At which biaxial strain in the (111) plane does the density of ScSe (rock salt) reach 5.182 g/cm³, within 0.010 g/cm³? Calculations with r2SCAN in GPAW answer the question. Calculations are available only at -4.5, -3, -1.5 and 0 %.

The calculation at 0 %, the first in the series, gives 5.056 g/cm³. The value found up to this point is too low. Stretching a crystal usually lowers its density, so the search moves to −1.5 %, where the result is 5.122 g/cm³. By a linear estimate from the last two runs, the target lies at about −2.9 %. The closest setting that can be used is −3 %, and it gives 5.185 g/cm³. The target is reached within the tolerance, and the search finishes here.